Selection from films that contain selenium on the basis of electron affinity

A crystal with an electron affinity of 3.30 eV, within 0.06 eV, was searched for among 13 films that contain selenium. To this end, the electron affinity was computed with GPAW 26.7.0, using r2SCAN, for one candidate at a time. For each candidate, the band gap obtained in earlier calculations is summarized in the table below.

```
candidate	crystal structure	film	band gap (eV)
KSeCN(010)	Pbcm	16.7 Å	4.187
Sn3TeSeS(11-20)	P3m1	4.2 Å	1.333
MgPbTeSe(11-20)	R3m	6.4 Å	0.976
Zn3Se2S(100)	Cmc2_1	11.7 Å	2.649
TlCuSe2(110)	I-42d	8.3 Å	0.278
SnSe(110)	rock salt	12.6 Å	0.725
ZnSe(10-10)	wurtzite	10.5 Å	2.255
RuSe2(001)	Pa-3	12.0 Å	0.761
Zn2BeSeS2(010)	Imm2	16.7 Å	3.179
Ge2TeSe(010)	Cm	12.1 Å	0.851
Pb4Te2SeS(010)	C2/m	11.0 Å	0.450
Zn2BeSe2S(11-20)	P3m1	5.7 Å	2.557
Cd2TeSe(11-20)	P3m1	4.5 Å	2.565
```

For films that contain selenium, earlier results indicate that the electron affinity is mostly smaller when the band gap is larger. This relation was applied in selecting the candidates. The calculation for Zn2BeSe2S(11-20), chosen as the first candidate, yielded 3.62 eV. A crystal with a larger band gap was required, since the result was too high. For Zn2BeSeS2(010), with 3.179 eV, the calculation yielded 2.88 eV. A straight line through the last two results put the target at a band gap of about 2.826 eV. Of the candidates left, Zn3Se2S(100) came nearest, at 2.649 eV, and gave 3.53 eV. The search was ended without a match after three runs. From the results obtained and the rule used to guide the search, the wanted crystal would be expected to have a band gap between 2.649 eV and 3.179 eV, but none of the untried candidates falls within this interval. The closest value was found for Zn3Se2S(100), at 3.53 eV.